A search among crystals of space group R-3m for a given density

Which of 14 crystals of space group R-3m reaches a density of 2.884 g/cm³, within 0.300 g/cm³? Each candidate is calculated in turn with PBEsol in VASP 6.6.1. Each candidate's mean atomic mass, known beforehand, is given below.

```
candidate	mean atomic mass (u)
Co3Ge2S2	55.2
Cs2CdPbF6	69.9
Sr4CdHgGe2	101.1
SrAu4P2	133.9
AuIrS2	113.3
InCo	86.9
K3NaCuCl6	37.9
YNb	90.9
Ti4FeCuIr2	86.9
Li2BrCl	32.3
Mg4AlSb	41.0
ErNbO2	73.0
Ti4TaC5	43.2
Fe2Ni3S2	50.3
```

The choice is guided by earlier results for crystals of space group R-3m, in which the density is mostly higher where the mean atomic mass is higher.

First, ErNbO2 is calculated, giving 10.322 g/cm³. Since the result lies above the target, the next candidate should have a lower mean atomic mass. The choice is K3NaCuCl6 (37.9 u), giving 2.282 g/cm³. A straight line through the two latest results suggests a mean atomic mass near 40.5 u. The remaining crystal closest to it is Mg4AlSb (41.0 u), with a result of 2.722 g/cm³. With this value inside the tolerance, the search is complete after three runs.